This search looked for the share of P replaced by Br at which AlP (zinc blende) had a distance to the site's neighbours of 2.38 Å, within 0.03 Å. All runs used BEEF-vdW in VASP. Runs were limited to 0, 3.7, 6.25 and 12.5 %, and the answer was sought among these settings only.

We started at 3.7 %, which gave 2.75 Å. Because the value was too high and one run could not tell the direction, the next run was placed at 6.25 %. It gave 2.81 Å. The result moved further from the target, so the search switched direction to 0 %, giving 2.38 Å. This was close enough to the target, and we stopped the search at that point.